### Finding a crystal with a chosen effective hole mass among crystals that contain oxygen

Here we ask which of 10 crystals that contain oxygen comes within 0.080 mₑ of an effective hole mass of 2.680 mₑ. Calculations with PBE in GPAW are run for one candidate after another. Before these calculations, all structures were relaxed with LDA.

Here are the values of band gap for the candidates, known from earlier calculations.

| candidate | structure | band gap (eV) |
|---|---|---|
| KLaO2 | R-3m | 3.77 |
| NaLiNb2O6 | R3 | 3.17 |
| Mg3ZnO4 | P3m1 | 2.19 |
| ZrTiGe2O6 | I4mm | 1.50 |
| TaPb2BiO6 | Fm-3m | 0.34 |
| BaCaPt3O8 | R3m | 0.55 |
| Si2CO6 | C2 | 6.53 |
| NaLaO2 | R-3m | 4.25 |
| ScAlO3 | cubic perovskite | 1.48 |
| HfGeO4 | Cmmm | 1.78 |

Earlier results for crystals that contain oxygen show that those with a larger band gap mostly have a larger effective hole mass as well. We use this to guide the choice among the candidates.

1. Starting with HfGeO4, we find an effective hole mass of 1.668 mₑ.
2. The value lies below the target, so we turn to KLaO2, whose band gap of 3.77 eV is larger. It comes out at 1.567 mₑ.
3. The result for KLaO2 moved away from the target, against the rule of thumb, so band gap is not all that matters. The search goes on. We are too low, which points to a crystal with a larger band gap. With 6.53 eV, Si2CO6 fits, and it gives 2.659 mₑ.

This crystal matches the target of 2.680 mₑ, so the search ends after three runs.